# Search for the biaxial strain in the (110) plane that gives LaMg (CsCl type) a target volume per atom

The search concerns LaMg (CsCl type): which biaxial strain in the (110) plane gives a volume per atom of 31.157 Å³, within 0.050 Å³? It is carried out with PBEsol in CP2K 2026.2. No settings other than -1, -0.5, 0, +0.5 and +1 % are available for runs.

The first run is made at -0.5 %. Result: 30.703 Å³. The value so far is too low. Since stretching a crystal usually gives it more volume, +0.5 % was run next. It gave 31.159 Å³. The target is reached within the tolerance, and the search is stopped. Exactly 31.157 Å³ would be expected at about +0.496 %, interpolating between runs.